Target: a volume per atom of 11.518 Å³ for YB2 (P6/mmm), within 0.030 Å³, reached by adjusting the biaxial strain in the (10-10) plane. Each run is a PBEsol calculation in GPAW. Only the settings -1.5, -0.75, 0, +0.75 and +1.5 % can be used for runs.

The first run is made at 0 %. Result: 11.798 Å³.

The value so far is too high. Since stretching a crystal usually gives it more volume, −0.75 % was run next. It gave 11.653 Å³.

The last two runs, joined by a straight line, point to about −1.45 %. At −1.5 %, the nearest available, 11.511 Å³ is obtained.

This result lies within the tolerance, so no further runs are needed. Total: three runs.